### Search over pressure for a wanted volume per atom of YFeNi4Se8 (F-43m)

The volume per atom of YFeNi4Se8 (F-43m) is to reach 19.5 Å³ within 0.1 Å³. The pressure needed is found by calculations with PBE in GPAW 26.7.0. Calculations can be run at 0, 1.5, 3, 4.5 and 6 GPa and at no other settings.

First run at 6 GPa gives 19.2 Å³. 4.5 GPa comes next, because the value is too low and pressure lowers the volume per atom. It yields 19.6 Å³. The search is complete after two runs, as this result lies within tolerance.